### Determination of the biaxial strain in its plane at which VPtSn2S8 (single layer) attains a given film height

The question to be answered is at which biaxial strain in its plane the film height of VPtSn2S8 (single layer) reaches 3.022 Å, within 0.005 Å. It is answered by calculations with PBEsol in CP2K. Only a limited set of settings is available for the calculations, namely -1.6, -0.8, 0, +0.8 and +1.6 %.

A first run is made at +1.6 %, and a value of 2.945 Å is obtained. The first run is made at an extreme setting and yields a value that is too low. The remaining settings all lie on one side of it, so +0.8 % is chosen next. The result is 2.972 Å.

Drawing a straight line through the two most recent results places the target at about -0.68 %. The calculation is carried out at -0.8 %, the setting closest to this, giving 3.024 Å. The target of 3.022 Å is thus met within the tolerance, and the search is complete after three runs.